We want to find the biaxial strain in the (001) plane at which Si3SnO8 (Immm) has a band gap of 3.49 eV, to within 0.05 eV. The calculations are done with PBE+D3 in PySCF. All structures come from a preceding relaxation carried out with PBE. Each run must use one of the settings -3, -2, -1 and 0 %. Other settings are not available.

We begin with -1 %, which yields 3.36 eV. That is too low. With one run we cannot tell which way to go, so a second run is made at -2 %. It gives 3.61 eV. Between -2 % and -1 % there is no further setting to try. Their results bracket the target of 3.49 eV, but neither lies within the tolerance, so the search stops here. We report -2 % as the closest, with 3.61 eV, and note that a linear interpolation places the target at about -1.5 %.